Search among crystals that contain tin for a given band gap

Target: a band gap of 0.528 eV within 0.100 eV, among 13 crystals that contain tin. Each candidate is calculated in turn with SCAN in VASP 6.6.1. Each candidate's mean nearest-neighbour distance is already known from earlier calculations:

| candidate | structure | mean nearest-neighbour distance (Å) |
|---|---|---|
| SiGeSn3 | Pm | 2.60 |
| K2SnCl6 | P2_1/c | 2.61 |
| SrCaSn2O6 | P4/mmm | 2.18 |
| AgAu2Sn | F-43m | 2.90 |
| Mg4SiSnO8 | F-43m | 1.86 |
| Sn2TeS | R-3m | 2.99 |
| InAg5Sn2 | Pmm2 | 2.93 |
| HfSnO3 | P4mm | 2.08 |
| SnSO | P2_13 | 2.29 |
| Ta3GeSn2 | P3m1 | 2.69 |
| ZnSnSb2 | I-42d | 2.68 |
| Sn2SO5 | C2/m | 1.76 |
| Ge4SnSe5 | Cm | 2.67 |

The search is guided by earlier results for crystals that contain tin: where the mean nearest-neighbour distance is larger, the band gap is mostly smaller.

1. For Sn2SO5, the first candidate, band gap is 2.760 eV.
2. Above the target, so a larger mean nearest-neighbour distance is tried next. SnSO, at 2.29 Å, gives 0.531 eV.

Close enough to 0.528 eV, so this is the crystal sought.